Finding the strain along [001] under uniaxial stress that gives Nb2O5 (Pmmn) a target minimum optical phonon frequency

At which strain along [001] under uniaxial stress does the minimum optical phonon frequency of Nb2O5 (Pmmn) come to 39.21 cm⁻¹, within 0.30 cm⁻¹? This was determined from PBEsol calculations in the unnamed code. It should be kept in mind that calculations are possible at -2, -1, 0, +1 and +2 % and at no other settings.

The first run, at 0 %, gives 37.40 cm⁻¹.

Too low a value is obtained. To find the direction, a further run was made at +2 %, with a result of 39.04 cm⁻¹.

That lies within the tolerance, and no further runs were needed.